The task is to find which of 13 crystals of four elements has a volume per atom of 12.86 Å³, within 0.30 Å³. We calculate the volume per atom one candidate at a time with PBE+U in VASP. Each candidate's mean atomic mass is already known and appears below.

| candidate | structure | mean atomic mass (u) |
|---|---|---|
| Na2La2Cr3O10 | Immm | 38 |
| Ba6Y2Co4O15 | C2 | 55 |
| GdTl9Te4Se2 | I4/m | 167 |
| GaTl2CoF7 | Imma | 61 |
| Ca2FeO3F | P4/nmm | 29 |
| SrLaMn4O7 | P2_1 | 43 |
| PrMn3B4O12 | R32 | 27 |
| Cs3V3B2O12 | P-62m | 38 |
| Ca6V3FeO12 | R32 | 29 |
| TaMn2FeO6 | R3 | 44 |
| BaMnAgF6 | Cc | 46 |
| Sr3CoBiO6 | R-3c | 57 |
| BaInNiF7 | C2/c | 44 |

The choice draws on earlier results for crystals of four elements: where the mean atomic mass is higher, the volume per atom is mostly larger as well.

We start with SrLaMn4O7, which gives 15.05 Å³.

The result exceeds the target. We move to a lower mean atomic mass and take Ca2FeO3F (29 u), which yields 13.01 Å³.

This crystal fits the target of 12.86 Å³, and the search stops here.